### Tuning the volume per atom of MgO (wurtzite) by strain along [0001] under uniaxial stress

The aim is to find the strain along [0001] under uniaxial stress at which MgO (wurtzite) has a volume per atom of 11.96 Å³, to within 0.01 Å³. Calculations were carried out with PBEsol in the unnamed plane-wave code. The available settings are limited to 0, +0.8, +1.6 and +2.4 %.

At +0.8 %, the initial calculation yields 11.89 Å³. So far the value is too low. It is known that stretching a crystal usually gives it more volume. The search therefore continues with +1.6 %, and the result is 11.93 Å³.

A linear estimate from the last two results places the target near +2.20 %, so the next run is made at +2.4 %, yielding 11.96 Å³. As this lies within the tolerance around the target value, 11.96 Å³, the search stops here after three runs.